Problem: find the biaxial strain in the (001) plane for which the calculated band gap of Li2AlGaO4 (C2/m) lies within 0.010 eV of 4.465 eV. Method: PBE, in Quantum ESPRESSO. Only the following settings are available for runs: 0, +1, +2 and +3 %.

We begin at 0 % and obtain 4.604 eV. The result at the extreme setting exceeds the target, which leaves settings on a single side. Of these, +1 % is the next to run, and it returns 4.540 eV. Drawing a straight line through the last two results, we expect the target near +2.2 %. We run at +2 %, the closest setting available, and obtain 4.464 eV. That is within the tolerance, and the search is complete.